**Finding the biaxial strain in the (001) plane for a set band gap in TaVO5 (P2/m)**

Runs with HSEsol in VASP determine the biaxial strain in the (001) plane at which TaVO5 (P2/m) has a band gap of 1.97 eV, within 0.01 eV. The geometries rest on a prior relaxation with PBEsol, a different method from the one used for the values. Runs are possible at 0, +1, +2 and +3 % only.

A first run at 0 % returns 2.05 eV. The first result, from a setting at the end of the range, lies above the target. The remaining settings all lie on one side, and the search picks +2 % from them. This run returns 1.89 eV. By a linear estimate from the last two runs, the target lies at about +1.0 %. At the nearest setting, +1 %, the result is 1.97 eV. This result is close enough to 1.97 eV, and the search ends after three runs.